## Candidates for a given bulk modulus from crystals of space group P-4m2

The question is which of 14 crystals of space group P-4m2 has a bulk modulus of 33 GPa, within 6 GPa. The bulk modulus is calculated one candidate at a time with PBE in VASP. Earlier calculations provide one mean nearest-neighbour distance per candidate. The table lists these values.

| candidate | mean nearest-neighbour distance (Å) |
|---|---|
| AlGaIn2Sb4 | 2.753 |
| TiAlN2 | 1.943 |
| SiGe2Sn | 2.515 |
| GaIn3As2P2 | 2.561 |
| AlInBi2 | 2.843 |
| TaSiC2 | 1.977 |
| AlGa3Sb4 | 2.692 |
| B2AsN | 1.788 |
| In2AsN | 2.360 |
| AlBAs2 | 2.237 |
| Na2LiInP2 | 2.734 |
| B2PN | 1.740 |
| CdHgS2 | 2.577 |
| Cu3Ag3N2 | 2.008 |

Within crystals of space group P-4m2, the mean nearest-neighbour distances and bulk moduli from earlier results mostly move in opposite directions. A larger mean nearest-neighbour distance thus points to a lower bulk modulus. This guides which candidate is tried next.

We start with B2AsN. The calculation gives 194 GPa. The target is lower than this result. A candidate with a larger mean nearest-neighbour distance is therefore chosen. AlGa3Sb4, at 2.692 Å, gives 45 GPa. The target is estimated at a mean nearest-neighbour distance of about 2.765 Å by a straight line through the last two points, and AlGaIn2Sb4, with 2.753 Å, is the closest remaining choice. It gives 41 GPa. The value is above the target. The next candidate needs a larger mean nearest-neighbour distance. AlInBi2 has 2.843 Å and gives 34 GPa. This is the crystal that was looked for. No further candidates need to be checked.